The aim is a band gap of 8.81 eV for SiO2 (Fd-3m), within 0.02 eV, and the biaxial strain in the (111) plane needed for it is determined by calculation (mBJ, VASP 6.6.1). The structures used here had been relaxed beforehand with PBEsol. The runs are limited to -1, -0.5, 0, +0.5 and +1 %, and no other settings can be calculated.

A first run was made at 0 %, giving 8.92 eV. A second run at -1 % was needed, because the value was too high and one run alone gives no direction. It yielded 9.08 eV. The linear estimate based on the last two runs is about +0.69 %. Since +0.5 % is the nearest available setting, it was chosen, giving 8.85 eV. The direction of the last step was correct, but it did not go far enough. At +1 %, further on, 8.73 eV was obtained. The search is concluded without a suitable setting being found. The target, 8.81 eV, falls between the results for +0.5 % and +1 %, but both lie outside the tolerance. The best result is 8.85 eV, obtained with +0.5 %, and the target would be reached at about +0.67 % by linear interpolation.